## Searching crystals of space group P3m1 for a wanted band gap

I am searching 17 crystals of space group P3m1 for a band gap of 1.12 eV, within 0.07 eV, calculating one candidate at a time with PBEsol+U in VASP 6.6.1.

The mean nearest-neighbour distance for every candidate is known from previous runs. Here they are:

| candidate | mean nearest-neighbour distance (Å) |
|---|---|
| ZnCd3Se2S2 | 2.49 |
| ZnPbS2 | 2.42 |
| ZnSiN2 | 1.77 |
| Zn2TeSe | 2.46 |
| LiCrAsI | 2.69 |
| SrZnCdAs2 | 2.72 |
| Hg2SeS | 2.58 |
| Zn5HgS6 | 2.30 |
| Cd3SnSe2S2 | 2.60 |
| Zn5CdS6 | 2.30 |
| MgCd3Se2S2 | 2.55 |
| Mg2ZnCdO4 | 1.98 |
| LiCrAsBr | 2.62 |
| Mg3Zn3SeS5 | 2.35 |
| Zn5PbS6 | 2.33 |
| LiCrAsCl | 2.58 |
| BeCd3Se2S2 | 2.42 |

Earlier results for crystals of space group P3m1 show that those with a larger mean nearest-neighbour distance mostly have a smaller band gap. I use this to choose the next candidate.

I started with Hg2SeS and got 0.00 eV. To bring the value up I chose Mg2ZnCdO4, whose mean nearest-neighbour distance of 1.98 Å is smaller. Its result is 0.95 eV. Linear estimate: mean nearest-neighbour distance about 1.87 Å. Nearest remaining: ZnSiN2, 1.77 Å. Result: 1.13 eV. ZnSiN2 meets the target with 1.13 eV, after three runs.